### Search for a target longitudinal speed of sound among crystals that contain gallium

We sought the crystal among 16 crystals that contain gallium whose longitudinal speed of sound is 4.0 km/s, within 0.1 km/s. The longitudinal speed of sound was calculated for one candidate at a time with PET-OMat-S in UPET.

Earlier calculations provide the mean nearest-neighbour distance for every candidate. These values are given in the following table.

<table>
<tr><th>candidate</th><th>mean nearest-neighbour distance (Å)</th></tr>
<tr><td>Ta6GaPb (Pm-3)</td><td>2.6860</td></tr>
<tr><td>LaZn2GaAs (P4/nmm)</td><td>2.6846</td></tr>
<tr><td>Ga3InSb2As2 (Amm2)</td><td>2.5915</td></tr>
<tr><td>SrGaAg2 (R-3m)</td><td>2.8664</td></tr>
<tr><td>GaSb (zinc blende)</td><td>2.6914</td></tr>
<tr><td>Ga2AgAsS2 (I-4m2)</td><td>2.4164</td></tr>
<tr><td>Al2GaBN4 (I-42m)</td><td>1.7349</td></tr>
<tr><td>Ga2InAsP2 (Cc)</td><td>2.4396</td></tr>
<tr><td>Al2GaIn3N6 (P31m)</td><td>1.9759</td></tr>
<tr><td>Al2GaIn3N6 (P3m1)</td><td>1.9950</td></tr>
<tr><td>Ga5InAs6 (P3m1)</td><td>2.5019</td></tr>
<tr><td>AlGaSbN (Pmc2_1)</td><td>2.1463</td></tr>
<tr><td>AlGaAg2Te4 (Pc)</td><td>2.6995</td></tr>
<tr><td>Ga3InN4 (P3m1)</td><td>1.9848</td></tr>
<tr><td>AlGa6SbAs6 (Cm)</td><td>2.5009</td></tr>
<tr><td>Al3GaSbAs3 (Amm2)</td><td>2.5124</td></tr>
</table>

Among crystals that contain gallium, a larger mean nearest-neighbour distance mostly goes with a lower longitudinal speed of sound, according to earlier results. We use this to guide the search. AlGa6SbAs6 was calculated first and gave a longitudinal speed of sound of 4.6 km/s. To lower the result, the next candidate needed a larger mean nearest-neighbour distance. Ga3InSb2As2, with 2.5915 Å, gave 4.0 km/s. It is therefore the crystal that was looked for. The search required two runs.